Problem: which of 10 crystals of space group P-3m1 has a Young's modulus of 59.44 GPa, within 10.00 GPa? The Young's modulus is calculated with PET-OMAD-S in UPET, one candidate at a time.

For each candidate, earlier calculations provide the volume per atom:

| candidate | volume per atom (Å³) |
|---|---|
| HfMoCN | 11.1 |
| SrZn2P2 | 19.9 |
| Ti3Mo3C2O4 | 10.0 |
| BaMg2Sb2 | 31.6 |
| Si3C | 14.5 |
| SrMg2Sb2 | 29.5 |
| SrZn2N2 | 13.2 |
| CsRb2I3 | 42.8 |
| HfMoC2 | 11.5 |
| Y3ZnAg2 | 22.6 |

Earlier results for crystals of space group P-3m1 show that those with a larger volume per atom mostly have a lower Young's modulus. This guides the choice of the next candidate.

First comes Si3C. Its Young's modulus is 133.15 GPa. The result lies above the target, so Y3ZnAg2, whose volume per atom is larger at 22.6 Å³, is tried. It gives 73.54 GPa. To bring the value down, SrMg2Sb2 is taken next, since its volume per atom is larger (29.5 Å³). The result is 62.47 GPa. After three runs, SrMg2Sb2 gives 62.47 GPa and so meets the target of 59.44 GPa.